# Zr2AlRh4Sb (R-3m): setting the in-plane stress by biaxial strain in the (0001) plane

The aim is to find the biaxial strain in the (0001) plane at which the in-plane stress of Zr2AlRh4Sb (R-3m) reaches 2.898 GPa, to within 0.600 GPa. Calculations with MACE-MPA-0 in MACE 0.3.16 are used for this. No settings other than -2, -1, +1 and +2 % are available for calculation.

At +2 %, the first result is 5.223 GPa. So far the value is too high. It is known that more stretching needs more tensile stress. Accordingly, -1 % is tried next and gives -2.838 GPa. Drawing a straight line through the last two results gives about +1.1 %, so the next run is at +1 %, the nearest setting. It gives 2.683 GPa. This is within the tolerance, so the search ends.